## Finding the biaxial strain in the plane normal to [111] at which Li2Se (antifluorite) reaches a target pressure

For Li2Se (antifluorite), which biaxial strain in the plane normal to [111] brings the pressure to −0.64 GPa, within 0.10 GPa? We calculate it with PBEsol, using the unnamed plane-wave code. The settings we can actually compute are -2.5, -0.42, +1.25 and +2.08 %, and no others.

Starting from +2.08 %, we obtain −1.04 GPa.
We are too low at the moment. We know that stretching a crystal lowers the pressure in it. That points to +1.25 %, which gives −0.64 GPa.
That is within the tolerance, so the search stops here.